For InCuSeS (R3m), the strain along [11-20] under uniaxial stress giving a volume per atom of 23.517 Å³ (within 0.008 Å³) is determined by PBE calculations in GPAW. Only the settings -1, -0.5, 0, +0.5 and +1 % are accessible to the calculations.

A first run at 0 % gives 23.497 Å³. Because stretching a crystal usually gives it more volume, a value that is too low points to the next setting, +0.5 %. It gives 23.538 Å³. None of the available settings meets the target. The results for 0 % and +0.5 %, which are neighbours, enclose 23.517 Å³ but both lie outside the tolerance. Of the two, 0 % is closer, with 23.497 Å³. Linear interpolation gives an estimate of about +0.24 %.